The question for BiSbTe2Se (single layer) is at which biaxial strain in its plane its film height reaches 7.312 Å, within 0.010 Å. We answer it with rVV10 calculations in VASP 6.6.1. The choice is restricted to the settings we can actually run, which are 0, +1, +2 and +4 %.

First up is +4 %, giving 7.021 Å. The starting run used an end-of-range setting, and the result undershot. Only one side is left to try, so +2 % comes next, with a result of 7.166 Å. From the last two runs, a linear estimate lands at about 0.0 %. The closest setting we can use is 0 %. Result: 7.314 Å. Good enough: it is inside the tolerance band around 7.312 Å, so no further runs are needed.